To find out which pressure gives SnSiO4 (P2) a volume per atom of 11.0 Å³, within 0.1 Å³, we carry out a series of PBEsol calculations in Quantum ESPRESSO 7.5. Calculations are available only at the following settings: 0, 1.5, 3, 4.5 and 6 GPa.

The first run, at 0 GPa, gives 13.9 Å³. With the result too high, we can rely on a simple physical fact: pressure lowers the volume per atom. The setting that this suggests next is 1.5 GPa, and it gives 13.4 Å³. Continuing in the same direction to 3 GPa gives 12.9 Å³, as the previous step had not gone far enough. That moved in the right direction without reaching the target. A run further on, at 4.5 GPa, gives 12.4 Å³. The last step went the right way but not far enough, so we go on to 6 GPa, which gives 11.0 Å³. Since this agrees with 11.0 Å³ within the tolerance, the search is complete after five runs.